## Finding the pressure at which Si3Ge2Sn3C4 (P3m1) reaches a given density

At which pressure does the density of Si3Ge2Sn3C4 (P3m1) come to 6.2 g/cm³, to within 0.1 g/cm³? We answer this question with PET-MAD-S 1.6 calculations in UPET 0.3.1. The admissible settings for a run are 0, 5, 10 and 20 GPa. No other values can be treated.

The calculation at 0 GPa, our starting point, gives 5.4 g/cm³.

We know from physics that pressure raises the density. With the present value too low, the appropriate next setting is 10 GPa, and the calculation there gives 5.8 g/cm³.

Drawing a straight line through the two most recent points, we expect the target at roughly 20.0 GPa. The closest setting we can use is 20 GPa. It gives 6.2 g/cm³.

This lies within the tolerance of the target, and the search ends here after three runs.